Of 12 crystals that contain magnesium, which reaches an effective electron mass of 0.22 mₑ, within 0.02 mₑ? Calculations with PBEsol in VASP 6.6.1 answer this, one candidate at a time. The band gap of each candidate, known from earlier calculations, is listed below.

```
candidate	band gap (eV)
MgNb2O6 (P4_2/mnm)	2.2
CsMgAgSe2 (P-4m2)	0.4
LuMgNO (P4/mmm)	0.7
Mg6Te2SeS3 (Pmm2)	1.8
MgZn8SnO10 (P-4)	0.7
Mg2ZnCdHg2Te6 (Pmm2)	0.6
Mg3Pb5O8 (Imm2)	2.1
MgZnS2 (R3m)	2.4
NaMgAs (P4/nmm)	1.0
Mg2CdHgSeS3 (Amm2)	1.1
Na2Mg2CS (P4mm)	0.7
Mg3ZnS2O2 (Cmmm)	2.2
```

For crystals that contain magnesium, earlier results link a larger band gap to a larger effective electron mass in most cases. The choice follows this rule.

First candidate: Mg2CdHgSeS3. Its effective electron mass comes out as 0.16 mₑ. The result lies below the target, so Mg6Te2SeS3 is tried next, as its band gap is larger (1.8 eV). It gives 0.23 mₑ. Result for Mg6Te2SeS3: 0.23 mₑ. This meets the target of 0.22 mₑ.